**Selection from crystals that contain oxygen by band gap**

This search looked among 10 crystals that contain oxygen for one with a band gap of 4.754 eV, within 0.100 eV, calculating one candidate after another with G0W0@PBE in VASP. The crystal structures had been relaxed with r2SCAN beforehand.

For all candidates the mean atomic mass was known in advance:

```
candidate          structure  mean atomic mass (u)
SrZrO3      cubic perovskite                  45.4
Li6BrClO2             P4/mmm                  18.9
BaZrO3      cubic perovskite                  55.3
ZrO2                fluorite                  41.1
AlGa3O6                   R3                  33.2
NaHfNbPbO6             F-43m                  59.8
Ag2CO3                P2_1/m                  46.0
LaYO3                   P3m1                  55.2
La2ScAlO6                R-3                  44.6
ScTaO4                P2_1/c                  48.3
```

For crystals that contain oxygen, a higher mean atomic mass had mostly gone with a smaller band gap in earlier results, and this was used to decide which candidate to try.

The first candidate was Li6BrClO2, with a band gap of 6.734 eV. The result was too high. Next came AlGa3O6, with a higher mean atomic mass of 33.2 u, which gave 5.421 eV. A straight line through the last two results put the target at a mean atomic mass of about 40.5 u. Of the candidates left, ZrO2 came nearest, at 41.1 u, and gave 4.729 eV. Its result matched 4.754 eV within the tolerance, which made it the crystal looked for.